Here we look for the biaxial strain in the (0001) plane at which the mean nearest-neighbour distance of Al2AsP (R3m) equals 2.3841 Å, within 0.0020 Å, based on PBEsol calculations in ABINIT. Runs are available only at the following settings: -2.4, -1.2, 0, +1.2 and +2.4 %.

Starting at 0 %, the calculation gives 2.3938 Å. So far the result is too high. It is known that stretching a crystal usually moves its atoms apart, which points the search toward -2.4 %. That run gives 2.3728 Å. A linear estimate from the last two runs points to about -1.1 %. The run is made at -1.2 %, the nearest available setting, and yields 2.3841 Å. With 2.3841 Å at -1.2 %, the target of 2.3841 Å is met, after three runs in total.